We search 9 single layers for an in-plane Young's modulus of 48 N/m, within 2 N/m. Each candidate needs its own calculation. These use WC in SIESTA.

Earlier calculations give the mean nearest-neighbour distance of every candidate. These values are listed below.

```
candidate  mean nearest-neighbour distance (Å)
CdCl2                                     2.64
TaS2                                      2.47
VS2                                       2.35
PbSe                                      2.83
TiSe2                                     2.56
WTeSe                                     2.62
NbS2                                      2.47
GeSe                                      2.55
BN                                        1.46
```

The choice is guided by earlier results for single layers. In those, the mean nearest-neighbour distance and the in-plane Young's modulus mostly move in opposite directions. A larger mean nearest-neighbour distance therefore points to a lower in-plane Young's modulus. We start with BN. The result is 274 N/m. Too high. We move to a larger mean nearest-neighbour distance and choose CdCl2 (2.64 Å). The result is 28 N/m. A linear estimate from the last two results points to a mean nearest-neighbour distance near 2.54 Å. The closest remaining candidate is GeSe (2.55 Å). The result is 47 N/m. The result is close enough to the target. This crystal is the answer.